# Films that contain silicon with a chosen work function

Using the unnamed code with r2SCAN, the work function is calculated for one of 9 films that contain silicon after another, until one comes within 0.030 eV of 3.214 eV. Earlier calculations already give the mean nearest-neighbour distance for every candidate, as listed here.

| candidate | crystal structure | film | mean nearest-neighbour distance (Å) |
|---|---|---|---|
| PdPtSiGe(010) | Pmc2_1 | 18.3 Å | 2.445 |
| Si2GeSnC2(100) | I-4m2 | 6.9 Å | 2.003 |
| WMoSi3Ge(010) | Amm2 | 9.2 Å | 2.530 |
| Si3Ge4C(11-20) | R3m | 9.4 Å | 2.212 |
| NiSi(001) | P2_13 | 11.3 Å | 2.307 |
| HfTiSi4(010) | Amm2 | 7.2 Å | 2.478 |
| Zr2Ti3Si10(001) | – | 11 Å, Zr at the surface | 2.541 |
| CoNiSiGe(001) | – | 9 Å, Co at the surface | 2.309 |
| WMo2Si6(001) | C222 | 19.7 Å | 2.521 |

The choice here is guided by earlier results for films that contain silicon, where a larger mean nearest-neighbour distance has mostly come with a smaller work function. The first candidate is NiSi(001), and its work function comes out as 4.787 eV. To bring the value down, a crystal with a larger mean nearest-neighbour distance is needed. Zr2Ti3Si10(001), with a mean nearest-neighbour distance of 2.541 Å, gives 3.233 eV. That matches 3.214 eV within the tolerance, so this crystal is the one sought, found after two runs.